We next determine the share of S replaced by Te that gives Ta2PdSe3S3 (single layer) a formation energy of -0.7393 eV/atom, within 0.0200 eV/atom, through a series of PBE calculations in GPAW. Runs are available at 0, 33.3, 66.7 and 100 % and at no other settings.

Beginning at 100 %, we find -0.5190 eV/atom. Because the first run was already at a limit of the range and came out too high, the remaining choices all fall on one side. 33.3 % was next in line and produced -0.6882 eV/atom. A straight line through the last two runs reaches the target at about 13 %. The nearest available setting is 0 %, which gives -0.7672 eV/atom. The search ends without a match. Settings 0 % and 33.3 % are neighbours, and their results bracket the target of -0.7393 eV/atom without either falling within the tolerance. The closest is 0 %, with -0.7672 eV/atom. Interpolating linearly between them puts the target at roughly 12 %.